For TaPtSe4 (P2/m), the aim is a mean nearest-neighbour distance of 2.5466 Å, within 0.0004 Å. The question is what pressure gets there, and r2SCAN+D3(BJ) calculations in VASP answer it. Not every setting is open to calculation. Runs can be carried out at 0, 0.5, 1 and 2 GPa only.

The search opens at 0.5 GPa, with a result of 2.5446 Å. The result so far is too low, and physics points the way: pressure usually brings the atoms closer together. Moving accordingly to 0 GPa gives 2.5467 Å. This lands close enough to the target of 2.5466 Å, and the search stops there.